Search among 13 crystals that contain bromine for a maximum zone-centre phonon frequency without LO shift of 274 cm⁻¹, within 10 cm⁻¹. Each maximum zone-centre phonon frequency without LO shift is calculated separately, with MACE-MPA-0 in MACE. Below is the mean nearest-neighbour distance for each candidate, taken from earlier calculations.

```
candidate             mean nearest-neighbour distance (Å)
CdHgPBr (Pmm2)                                      2.569
K2ReBr3Cl3 (R3m)                                    2.700
Zn2AsBr (R-3m)                                      2.671
Cs4CaPb3Br12 (Im-3m)                                3.206
KMgHBr2 (Pmmm)                                      2.562
Cs2Tl2Br3Cl3 (Fmm2)                                 2.980
Li6BrClO2 (P4/mmm)                                  2.133
Ti2BrN (Pmm2)                                       2.303
Cs2InAgBr6 (Fm-3m)                                  3.003
Tl3BrCl2 (P-6m2)                                    3.309
In4Se2SBr (Cm)                                      2.799
Cs2Pb2Br3Cl3 (P-4m2)                                3.160
Li2Ag2BrCl3 (Pmm2)                                  2.667
```

The choice rests on earlier results for crystals that contain bromine. In these, the maximum zone-centre phonon frequency without LO shift mostly falls as the mean nearest-neighbour distance rises. Start with Cs2InAgBr6. Result: 160 cm⁻¹. Too low. Next comes a crystal with a smaller mean nearest-neighbour distance, Cs2Tl2Br3Cl3 (2.980 Å). Result: 197 cm⁻¹. The value falls short. The choice moves to a smaller mean nearest-neighbour distance: In4Se2SBr, at 2.799 Å. It gives 270 cm⁻¹. The result is within the tolerance. The search ends with this crystal.